**The maximum zone-centre phonon frequency without LO shift across crystals of space group P3m1: a search for a set value**

The task is to find which of 14 crystals of space group P3m1 has a maximum zone-centre phonon frequency without LO shift of 342.45 cm⁻¹, within 30.00 cm⁻¹. The maximum zone-centre phonon frequency without LO shift is calculated for one candidate at a time with PET-OMat-S in UPET. The mean nearest-neighbour distance of each candidate is known from earlier calculations and is listed below.

```
candidate    mean nearest-neighbour distance (Å)
GaB2SbN2                                    1.83
Hf2TiCN2                                    2.21
CoPt2Mo3Si3                                 2.46
AlGa3Sb2As2                                 2.55
TiNbRuN3                                    2.10
NbCrW3N5                                    2.15
ZnSiP2                                      2.27
YGa2N3                                      2.02
FeRhBiAs                                    2.57
V3Al2WC2                                    2.21
MgCdSnS3                                    2.73
Sc4AlBN6                                    1.93
B3SbP2                                      2.00
Ti2TaSiC4                                   1.99
```

For crystals of space group P3m1, earlier results indicate that the maximum zone-centre phonon frequency without LO shift is mostly lower where the mean nearest-neighbour distance is larger. This trend is used to select the next candidate. The first calculation, for Hf2TiCN2, gives 616.40 cm⁻¹. The result is too high. The next candidate therefore has a larger mean nearest-neighbour distance: CoPt2Mo3Si3, at 2.46 Å, which gives 340.24 cm⁻¹. The value is within the tolerance of the target, so this is the crystal that was looked for, and two runs were needed.